I look among 11 crystals of two elements for one with a density of states at the Fermi level of 0.14 states/eV per atom within 0.03 states/eV per atom, calculating each candidate in turn with LDA in CP2K.

The table gives the mean nearest-neighbour distance of each candidate, taken from earlier calculations.

| candidate | mean nearest-neighbour distance (Å) |
|---|---|
| ScN (rock salt) | 2.216 |
| MgB2 (P6/mmm) | 2.001 |
| TiB2 (P6/mmm) | 1.931 |
| Ti3Ag (Cu3Au type) | 2.825 |
| NiSi (Pmmn) | 2.297 |
| GaAs (NiAs type) | 2.647 |
| NiCu (WC type) | 2.443 |
| Ge5Sn3 (P-43m) | 2.517 |
| NiSi (P6_3/mmc) | 2.210 |
| TiSi2 (Immm) | 2.607 |
| GaAs (rock salt) | 2.636 |

I chose candidates with this in mind: among crystals of two elements, earlier results show that the density of states at the Fermi level is mostly higher where the mean nearest-neighbour distance is larger.

Starting with GaAs (rock salt), I obtain a density of states at the Fermi level of 0.55 states/eV per atom. Since the value is above the target, I choose NiCu, whose mean nearest-neighbour distance is smaller at 2.443 Å. Its result is 0.72 states/eV per atom. Contrary to the rule of thumb, NiCu took the value further from the target. The mean nearest-neighbour distance clearly does not decide everything, and I go on. Since the value is above the target, I choose NiSi (P6_3/mmc), whose mean nearest-neighbour distance is smaller at 2.210 Å. Its result is 0.47 states/eV per atom. To bring the value down, I pick MgB2, with a smaller mean nearest-neighbour distance (2.001 Å), and get 0.23 states/eV per atom. The result is too high. I move to a smaller mean nearest-neighbour distance and try TiB2 (1.931 Å), which gives 0.13 states/eV per atom. This is the crystal I was looking for.